For NaNbO3 (Pna2_1), the biaxial strain in the (001) plane that gives a band gap of 2.49 eV, within 0.01 eV, is sought here with PBE in SIESTA 5.4.2. All calculations start from structures relaxed with LDA. The accessible settings are limited to -1.5, 0, +1.5 and +3 %, and no intermediate values can be run.

The first run, at -1.5 %, gives 2.70 eV. With the first run at the end of the available range and its result too high, all remaining candidates lie on one side. +1.5 % is tried next and gives 2.58 eV. Drawing a straight line through the last two results points to about +3.7 %. At +3 %, the nearest setting available, the result is 2.49 eV. This is within the tolerance of the target, and the search ends.